# The mean nearest-neighbour distance of ScAlCu2O4 (P-6m2) as a function of biaxial strain in the (11-20) plane

Using MACE with MACE-MPA-0, we search for the biaxial strain in the (11-20) plane giving ScAlCu2O4 (P-6m2) a mean nearest-neighbour distance of 1.941 Å, within 0.003 Å. Any run has to use one of -1.5, 0, +1.5 and +3 %.

At 0 %, the first result is 1.902 Å. Next comes +3 %, chosen because stretching a crystal usually moves its atoms apart and the value so far is too low. This run gives 1.940 Å. This lies within the tolerance of the target, so the search ends after two runs.